Finding the pressure that gives SiGe2C (P-6m2) the wanted lattice parameter a

At what pressure does the lattice parameter a of SiGe2C (P-6m2) come to 3.6799 Å, within 0.0006 Å? This is settled by calculations with VASP 6.6.1 using rev-vdW-DF2. Because runs can be performed only at 0, 0.5, 1 and 1.5 GPa, the discussion that follows is confined to these settings.

The search begins at 1.5 GPa, where the result is 3.6765 Å. The result so far was too low, and since pressure usually shortens the lattice parameters, the next run used 0.5 GPa, which gave 3.6840 Å.

Drawing a straight line through the last two points suggests roughly 1.05 GPa, so the run is made at the nearest setting, 1 GPa, which yields 3.6799 Å. As this result falls within the tolerance around the target of 3.6799 Å, the search stopped at this point.